For TaAs (WC type), we look for the biaxial strain in the (0001) plane that gives a density of 12.51 g/cm³ within 0.05 g/cm³, using rSCAN calculations in GPAW. Runs are possible only at -3, -1.5, 0, +1.5 and +3 %, and the search therefore stays within this set.

The first run, at 0 %, gives 12.25 g/cm³.

So far the value is too low. We know that stretching a crystal usually lowers its density. The next run therefore uses -3 % and returns 12.71 g/cm³.

A straight line through the last two runs reaches the target at about -1.7 %. The nearest available setting is -1.5 %, and it gives 12.48 g/cm³.

The result meets the target of 12.51 g/cm³ within the tolerance, so the search stops here.